**Finding the strain along [100] under uniaxial stress that gives NiGe (Pnma) a chosen volume per atom**

Using PBEsol in GPAW, we search for the strain along [100] under uniaxial stress at which the volume per atom of NiGe (Pnma) equals 13.15 Å³, give or take 0.01 Å³. Since calculations could be done at -1.6, -0.8, 0, +0.8 and +1.6 % only, the question must be answered among these values.

The first run, at 0 %, gives 13.12 Å³.

Because stretching a crystal usually gives it more volume and the current value is too low, the search moves to +0.8 %. The result there is 13.15 Å³.

Since this is within the tolerance of the target value, the search is complete after two runs.